PBEsol calculations in the unnamed plane-wave code are used to identify, among 14 crystals of space group P3m1, a crystal whose elastic constant C11 equals 283 GPa within 20 GPa. One candidate is calculated at a time.

For each candidate, the mean nearest-neighbour distance obtained in earlier calculations is summarised in the table below.

| candidate | mean nearest-neighbour distance (Å) |
|---|---|
| ZrWSi | 2.539 |
| Y3ScAl4In4N12 | 2.202 |
| CoNi2W2Si4 | 2.331 |
| Zr2HfC2N | 2.285 |
| FeCoNi | 2.459 |
| HfTaNbC3 | 2.235 |
| Ti3AlN4 | 1.933 |
| Ti2VCN2 | 2.076 |
| AlB2Sb2As | 2.232 |
| Ga2In4As3P3 | 2.481 |
| WGeC2 | 2.000 |
| Al6GaBAs8 | 2.380 |
| SiGe11 | 2.439 |
| AuPd2Sn | 2.725 |

In previous results for crystals of space group P3m1, the mean nearest-neighbour distance and the elastic constant C11 tend to move in opposite directions, so a larger mean nearest-neighbour distance is taken to indicate a lower elastic constant C11 when candidates are selected. A value of 584 GPa is obtained for HfTaNbC3, the first candidate. The value exceeds the target, so a candidate with a larger mean nearest-neighbour distance is chosen. For ZrWSi (2.539 Å), 207 GPa is obtained. From a straight line through the two most recent results, a mean nearest-neighbour distance of about 2.478 Å is expected to meet the target. Ga2In4As3P3 (2.481 Å) comes closest among those left and gives 111 GPa. The result for Ga2In4As3P3 moves away from the target, contrary to the rule of thumb, indicating that mean nearest-neighbour distance alone does not determine the outcome. The search is continued. As the result is too low, Zr2HfC2N is calculated next, its mean nearest-neighbour distance of 2.285 Å being smaller. It yields 497 GPa. Linear estimation based on the last two results indicates a mean nearest-neighbour distance of roughly 2.394 Å. The candidate nearest to this, Al6GaBAs8 at 2.380 Å, results in 128 GPa. The target is estimated at a mean nearest-neighbour distance of about 2.340 Å by a straight line through the last two points, and CoNi2W2Si4, with 2.331 Å, is the closest remaining choice. It gives 275 GPa. With this value, the target of 283 GPa is reached, and this crystal was taken as the answer after six runs.